At what biaxial strain in the (0001) plane does the bulk modulus of SiGe3 (P3m1) equal 92.7 GPa to within 1.0 GPa? This is determined by PBEsol calculations in Quantum ESPRESSO. Runs can be performed at -4.5, -3, -1.5 and 0 %, and at no other setting.

Starting at 0 %, the result is 74.2 GPa.

An extreme setting was used first and gave a value below the target. The search is thus confined to the settings on the opposite side, of which -3 % is taken next. It yields 92.5 GPa. The tolerance is met, and no further runs are needed. The search took two runs.